This part of the report searches 11 films with (001) faces that contain oxygen for one with an electron affinity of 2.799 eV, within 0.100 eV, and the electron affinity of each candidate is calculated in turn with PBEsol in Quantum ESPRESSO. Earlier calculations provide the band gap of all the candidates, and these values are collected in the following table.

| candidate | crystal structure | film | band gap (eV) |
|---|---|---|---|
| BiVO4(001) | I4_1/a | 8.7 Å | 2.024 |
| LiGaO2(001) | I4_1/amd | 10.7 Å | 1.574 |
| BiPO4(001) | Cmcm | 3.6 Å | 3.068 |
| GeO2(001) | P4_12_12 | 10.8 Å | 2.144 |
| MgSiO3(001) | C2/c | 9.8 Å | 3.061 |
| ZnO(001) | rock salt | 10.7 Å | 0.800 |
| Sb2O3(001) | Pccn | 8.1 Å | 2.123 |
| Sc2SnS2O3(001) | – | 10 Å, S at the surface | 0.682 |
| CdSnO3(001) | C2/m | 7.0 Å | 1.388 |
| Ti3V2O10(001) | – | 7 Å, V at the surface | 0.230 |
| AlHO2(001) | Pa-3 | 9.5 Å | 4.247 |

Earlier results for films with (001) faces that contain oxygen show that those with a larger band gap mostly have a smaller electron affinity, and this trend was used to guide the choice of candidates.

The search begins with GeO2(001), for which the calculation gives 5.919 eV.

This is too high, so the next candidate should have a larger band gap: AlHO2(001), with a band gap of 4.247 eV, which gives 2.744 eV.

That is within the tolerance, which identifies this crystal as the one being searched for.